For 16 crystals that contain titanium, the mean nearest-neighbour distance is not yet known. The crystal that reaches 2.59 Å, within 0.03 Å, is located by calculating the candidates successively with SevenNet-0 in SevenNet.

The mean atomic mass is already known for each candidate and is listed below:

```
candidate            mean atomic mass (u)
TiSiC2 (Cm)                         24.99
TiNi2B (Heusler)                    44.02
Ti3TaMn4 (Fmmm)                     68.04
TiMoC2 (P-6m2)                      41.96
TiBiO3 (R3m)                        60.97
Ti5Ge3 (P6_3/mcm)                   57.15
Ba2TiTaO6 (Fm-3m)                   59.95
Mg2TiCrO6 (P4/mmm)                  24.45
TiSn2BiO6 (Fm-3m)                   59.03
TiNiSi (Pnma)                       44.88
Ti2MoN3 (P-3m1)                     38.95
HfTiSiGeO8 (Imm2)                   37.92
CaLaTiAlO6 (F-43m)                  34.98
Ba4TiSn3O12 (Im-3m)                 57.27
TiNbC2 (R-3m)                       41.20
ZrTi2Pb3O9 (Cmmm)                   63.50
```

For crystals that contain titanium, previous results indicate that the mean nearest-neighbour distance is mostly larger where the mean atomic mass is higher. The choice of the next candidate is based on this trend.

For TiMoC2, the first candidate, the calculation yields 2.09 Å.

Since the value is too low, Ti3TaMn4 is calculated next, its mean atomic mass (68.04 u) being higher. The result is 2.59 Å.

This crystal is the one sought, and the search concludes after two runs.